We have 9 crystals that contain tin and want one with an effective hole mass of 0.33 mₑ, give or take 0.01 mₑ. The effective hole mass is obtained from PBEsol calculations in GPAW, for one candidate after another. Note for reference: the atomic positions and cells were relaxed with rev-vdW-DF2 before these calculations were run. From earlier calculations, the candidates have these values of band gap:

```
candidate         band gap (eV)
Ge3SnSe3S (Pm)             0.56
BaSnO2 (P4mm)              0.77
GeSnS2 (Cc)                0.98
Sn2Pb2Te3Se (Pm)           0.37
Ge3SnSe2S2 (Pm)            0.70
Ge7SnSe6S2 (Pm)            0.56
GeSnSeS (Pm)               0.70
Sn4SeS3 (Pm)               0.60
GeSnS2 (P1)                0.83
```

For crystals that contain tin, previous results suggest that the effective hole mass is mostly larger where the band gap is larger. The choice is guided by this.

Our first choice is BaSnO2. Its effective hole mass is 0.96 mₑ. That is too high, so next we take a crystal with a smaller band gap: Sn2Pb2Te3Se, whose band gap is 0.37 eV. It gives 0.20 mₑ. Since this falls short, we choose a candidate with a larger band gap, namely Ge3SnSe3S (0.56 eV). Its result is 0.30 mₑ. A linear estimate based on the last two results suggests a band gap of about 0.62 eV. We therefore calculate Sn4SeS3, whose band gap of 0.60 eV is the nearest remaining, and find 0.33 mₑ. So this crystal is the answer, matching 0.33 mₑ closely enough.